We're searching for the biaxial strain in the (0001) plane that gives GaBO3 (R-3c) a minimum direct gap of 3.77 eV, plus or minus 0.03 eV, by running PBEsol in VASP at several settings. The set of possible runs is limited to 0, +1, +2 and +3 %.

We start at 0 % and get 4.16 eV.

So the opening run was at the edge of the range, and it gave too high a value. There is no room to go further out, which means every remaining candidate is on one side. We take +2 % next and get 3.77 eV.

Since this is within the tolerance of the target value, there is no need for another run.